Which of the 12 crystals that contain tellurium has a density within 0.2 g/cm³ of 4.5 g/cm³? I calculated the candidates in turn with PBE+D3(BJ), using GPAW. The mean atomic mass of each candidate is already known and is listed below.

| candidate | mean atomic mass (u) |
|---|---|
| CaTe (rock salt) | 84 |
| W4Te3S5 (P3m1) | 107 |
| TaTeSe (P3m1) | 129 |
| TaTe2 (R-3m) | 145 |
| TiW3Te4Se4 (Pmm2) | 119 |
| Bi4TeSe2S3 (P2/m) | 122 |
| NiTe2 (P6_3/mmc) | 105 |
| IrTe2 (CdI2 type) | 149 |
| HgTe (wurtzite) | 164 |
| LaTe (rock salt) | 133 |
| GaInTeSe (P3m1) | 98 |
| NbBiTe4 (Pmn2_1) | 135 |

As a guide, earlier results for crystals that contain tellurium suggest that a higher mean atomic mass usually goes with a higher density, and candidates are chosen on that basis.

1. Starting with GaInTeSe, the result is 5.5 g/cm³.
2. Since the result is above the target, I chose a crystal with a lower mean atomic mass, namely CaTe (84 u), which gave 4.5 g/cm³.

This is the crystal in question, and the search ends after two runs.